Search of crystals of space group Pmm2 that contain iodine for a given mean nearest-neighbour distance

Among 9 crystals of space group Pmm2 that contain iodine, one with a mean nearest-neighbour distance of 2.375 Å, within 0.020 Å, is sought. Candidates are calculated one at a time with MACE-MPA-0 in MACE 0.3.16. The table gives the mean atomic mass, already known, for every candidate.

```
candidate,mean atomic mass (u)
SrCaPI,71
CaMgAsI,67
BaZnAsI,101
CaZnAsI,77
SrHgPI,112
MgCoPI,60
MgNiPI,60
MgZnPI,62
CaCdAsI,89
```

In earlier results for crystals of space group Pmm2 that contain iodine, the mean nearest-neighbour distance is mostly larger where the mean atomic mass is higher. Candidates are chosen accordingly.

1. First candidate: SrHgPI, giving 2.837 Å.
2. Too high. Next is SrCaPI, whose mean atomic mass is lower at 71 u, giving 2.889 Å.
3. The result for SrCaPI moved away from the target, against the rule of thumb, so mean atomic mass is not all that counts. The search goes on. To bring the value down, MgCoPI with a lower mean atomic mass (60 u) is calculated next: 2.357 Å.

The value falls inside the tolerance, so the search stops with this crystal.